**A crystal with a chosen substitution energy among yttrium-doped crystals that contain oxygen**

We search 11 yttrium-doped crystals that contain oxygen for a substitution energy of 2.731 eV, within 0.200 eV, calculating one candidate at a time with PBE in VASP 6.6.1. Known from earlier work, the change in volume per atom of each candidate is shown below.

| candidate | crystal structure | defect | change in volume (%) |
|---|---|---|---|
| ZrHfO4 | Pban | Y-doped, cell of 24 atoms | 2.1 |
| CaCuO2 | P4/mmm | Y-doped, cell of 32 atoms | 0.3 |
| ZrTiO4 | I-4m2 | Y-doped, cell of 30 atoms | 2.0 |
| SrTiO3 | cubic perovskite | Y-doped, cell of 40 atoms | −0.6 |
| BaSrO2 | P4/mmm | Y-doped, cell of 32 atoms | −3.5 |
| Zr3HfO8 | P-4m2 | Y-doped, cell of 48 atoms | 1.0 |
| Zr2SiGeO8 | I-4 | Y-doped, cell of 24 atoms | 2.7 |
| MgZn2O3 | P3m1 | Y-doped, +0.75% biaxial strain in the (0001) plane, cell of 24 atoms | 2.5 |
| ZrHf3O8 | I-42m | Y-doped, cell of 48 atoms | 1.1 |
| HfSnO4 | Cmmm | Y-doped, cell of 24 atoms | 3.0 |
| HfSiO4 | Cmmm | Y-doped, cell of 24 atoms | 3.0 |

Among yttrium-doped crystals that contain oxygen, a larger change in volume per atom has mostly gone with a higher substitution energy in earlier results, and the search uses this.

For Y-doped ZrTiO4, calculated first, the result is 2.281 eV. To raise the result, we choose Y-doped Zr2SiGeO8, whose change in volume per atom of 2.7 % is larger. The calculation gives 1.910 eV. The result for Y-doped Zr2SiGeO8 moved away from the target, against the rule of thumb. So the change in volume per atom is not all that counts, and the search continues. Since the value falls short of the target, Y-doped HfSnO4 follows, with a larger change in volume per atom of 3.0 %. It yields 2.749 eV. This result lies within the tolerance, which identifies the crystal being searched for.